Matching a target density of states near the Fermi level across films that contain titanium

For 10 films that contain titanium, PBEsol calculations in the unnamed plane-wave code determine the density of states near the Fermi level one crystal at a time until one matches 0.91 states/eV per atom within 0.03 states/eV per atom. Earlier calculations supply these values of the mean nearest-neighbour distance for the candidates:

\begin{tabular}{lrrr}
\hline
candidate & crystal structure & film & mean nearest-neighbour distance (Å) \\
\hline
TiSiGe(010) & Fdd2 & 8.6 Å & 2.539 \\
ZrTi3B2C2(100) & – & 9 Å, Zr at the surface & 2.016 \\
Ti7Ru14Si5Sn2(110) & – & 15 Å, Sn at the surface & 2.541 \\
ZrTiSi2Ge2(100) & C2 & 10.9 Å & 2.578 \\
TiSe(10-10) & NiAs type & 11.6 Å & 2.511 \\
Ti6Al5Ga(001) & C2/m & 5.9 Å & 2.766 \\
TiAlMoC(11-20) & P-3m1 & 7.6 Å & 2.202 \\
Ti3CrCN3(010) & Cm & 7.5 Å & 1.970 \\
HfTi3(100) & Imm2 & 4.5 Å & 2.734 \\
Ti4C3N(11-20) & R-3m & 4.5 Å & 2.086 \\
\hline
\end{tabular}

Among films that contain titanium, a larger mean nearest-neighbour distance mostly goes with a higher density of states near the Fermi level, according to earlier results. The search uses this to pick candidates.

Ti4C3N(11-20) comes first and gives a density of states near the Fermi level of 0.50 states/eV per atom. Too low, so we choose TiSe(10-10), whose mean nearest-neighbour distance is larger at 2.511 Å. Its result is 0.90 states/eV per atom. With this result inside the tolerance, the search is complete.